Which of 12 crystals of space group P-6m2 has an elastic constant C11 of 65 GPa, within 10 GPa? The elastic constant C11 is calculated with SevenNet-l3i5 in SevenNet, one candidate at a time.

Previous work has computed the volume per atom for each candidate. The table collects these values.

| candidate | volume per atom (Å³) |
|---|---|
| Cu2AuSn | 18.2 |
| Zr6BiSb | 22.8 |
| Sc2AlGaO6 | 11.0 |
| Fe2SbP | 14.7 |
| EuAl9NiPd | 18.2 |
| Cu7Au | 12.7 |
| CdAuSn2 | 25.6 |
| CoPd2RuGe2 | 14.0 |
| Hf2Ta3NbN6 | 11.1 |
| Mo2AlC | 13.4 |
| Sr2Cd5Co5 | 20.4 |
| LuFe6Si3Ge3 | 13.2 |

Among crystals of space group P-6m2, a larger volume per atom usually goes with a lower elastic constant C11. The search uses this as a guide.

The first candidate is Mo2AlC. Its elastic constant C11 comes out at 324 GPa. That is too high, so the next candidate should have a larger volume per atom. The choice is CdAuSn2, whose volume per atom is 25.6 Å³. It gives 62 GPa. This crystal matches 65 GPa closely enough. The search is over.